Calculations with PBEsol, carried out in Quantum ESPRESSO, were used to determine the pressure at which the Debye temperature of Al4C3 (R-3m) equals 938.9 K within 2.0 K. The search is restricted to the computed settings, namely 0, 4, 8, 12 and 16 GPa.

At 0 GPa, the initial calculation yields 904.8 K.

A value that is too low at the outermost setting leaves only one direction open. This was the outcome of the first run, and the search continued with 8 GPa, which gave 929.0 K.

From the last two points, a linear estimate puts the target at roughly 11.3 GPa. The nearest setting is 12 GPa, where the result is 938.0 K.

This is within the tolerance, and the search ends here.